### Finding the strain along [001] under uniaxial stress at which Pb4Se3S (P4/mmm) reaches a target volume per atom

The question is at which strain along [001] under uniaxial stress the volume per atom of Pb4Se3S (P4/mmm) reaches 28.825 Å³, within 0.050 Å³. We answer it with PBE calculations in GPAW. Any run has to use one of -4.5, -3, -1.5 and 0 %. Settings in between are not available.

Run one, at 0 %: 29.223 Å³. The current value is too high, and stretching a crystal usually gives it more volume. So the next run uses -3 %. The result is 28.495 Å³. From the last two runs, a straight line gives about -1.6 %. Closest available is -1.5 %, which gives 28.858 Å³. This is close enough to 28.825 Å³, within the tolerance. The search ends after three runs.